## Adjustment of the formation energy of BiSb3Te5S (Cm) by share of Te replaced by Se

At which share of Te replaced by Se does the formation energy of BiSb3Te5S (Cm) come to −0.1555 eV/atom, to within 0.0080 eV/atom? Calculations with PBE+D3(BJ) in VASP are used to answer this. Calculations are available only at the following settings: 0, 40, 60, 80 and 100 %.

The first run, at 60 %, gives −0.1926 eV/atom.
This is below the target. Since a single run does not show which direction to take, a second run is made at 80 %. It gives −0.2461 eV/atom.
The straight line defined by the last two runs meets the target at approximately 46 %. The next run is therefore made at 40 %, the nearest available setting, giving −0.1571 eV/atom.
This value meets the target of −0.1555 eV/atom within the tolerance, which concludes the search.